**Thickness of a hydrogen-capped film with (100) faces as a handle on the band gap of Ge (P4_32_12)**

We look for the thickness of a hydrogen-capped film with (100) faces that gives Ge (P4_32_12) a band gap of 1.39 eV, within 0.02 eV, using r2SCAN calculations in VASP 6.6.1. Runs can only be set up at the following settings: 5.9, 8.9, 11.9 and 14.8 Å.

Starting at 14.8 Å, the result is 1.23 eV. Since the starting setting was an extreme one and its result came out too low, the search can only move in one direction. Trying 8.9 Å gives 1.38 eV. At 8.9 Å, with 1.38 eV, the target of 1.39 eV is met. The search took two runs.